For Ni3Pt2 (C2/m), we search for the share of Ni replaced by Pd that gives a density of 16.411 g/cm³, within 0.040 g/cm³, using LDA as implemented in SIESTA 5.4.2. We compute this quantity only at 0, 33.3, 66.7 and 100 %.

Starting at 0 %, we obtain a value of 15.556 g/cm³. The search starts at one end of the range, where the value turns out too low. The remaining settings all lie on one side, and the run with 33.3 % returns 15.793 g/cm³.

We continue in the same direction to 66.7 %, because the last step did not go far enough, and obtain 16.073 g/cm³. The last step goes the right way but not far enough, so we continue to 100 %, which gives 16.419 g/cm³. This result lies within the tolerance, and the search ends.